We want to find, among 11 crystals of space group P312, one whose minimum direct gap is 2.75 eV to within 0.10 eV. Each candidate is calculated in turn with r2SCAN in VASP 6.6.1. Earlier calculations already give the mean nearest-neighbour distance of each candidate, as listed in the table below.

| candidate | mean nearest-neighbour distance (Å) |
|---|---|
| Hf3GeO8 | 1.850 |
| TaPbAsO6 | 1.942 |
| SrGeTeS6 | 2.465 |
| PbSbAsO6 | 1.947 |
| HfCdMoO6 | 1.984 |
| GeSn3O8 | 1.849 |
| GeSnO4 | 1.782 |
| SrMoSnO6 | 2.011 |
| NbPbAsO6 | 1.943 |
| SrGeTeO6 | 1.980 |
| SiGeO4 | 1.640 |

For crystals of space group P312, earlier results suggest that the mean nearest-neighbour distance and the minimum direct gap mostly move in opposite directions, so those with a larger mean nearest-neighbour distance tend to have a smaller minimum direct gap. This guides the choice. The search begins with GeSnO4, at 3.20 eV. The target lies below this value. The next crystal should have a larger mean nearest-neighbour distance, and GeSn3O8, at 1.849 Å, is chosen. Its result is 2.81 eV. This is the crystal we were looking for, so the search ends here, after two runs.